To find the biaxial strain in its plane that gives WMoO6 (single layer) a minimum direct gap of 2.07 eV (within 0.02 eV), I ran GPAW with PBE at several settings. The calculations can only be done at -0.8, 0, +0.8 and +1.6 %, so those are the values to pick from.

I started at 0 %. That gave 2.19 eV. That is too high. One run doesn't tell which way to go, so I ran a second one at +0.8 %. It gave 2.31 eV. A linear estimate from the last two runs puts the target near -0.80 %. I used -0.8 %, the closest setting available. The result was 2.08 eV. This lies within the tolerance of the target. The search took three runs.